**Shear strain between [001] and [110] required for a specified mean nearest-neighbour distance in BAs (zinc blende)**

Target: a mean nearest-neighbour distance of 2.058 Å for BAs (zinc blende), tolerance 0.001 Å. Variable: shear strain between [001] and [110]. Calculations: PBEsol in VASP. Only the settings 0, +1.12, +2.25 and +3.38 % can be run.

The first run, at 0 %, gives 2.069 Å.

The first run used an end setting of the range and the result was too high. Only settings on one side remain. The next run uses +2.25 %, which gives 2.055 Å.

Results at 0 % and +2.25 % bracket the target. The next run is at +1.12 %, which lies between them, and gives 2.062 Å.

The results for the adjacent settings +1.12 % and +2.25 % enclose 2.058 Å, yet each lies outside the tolerance. The closest result belongs to +2.25 % and amounts to 2.055 Å. Joining the two results by a straight line gives an estimate of about +1.8 % for the target.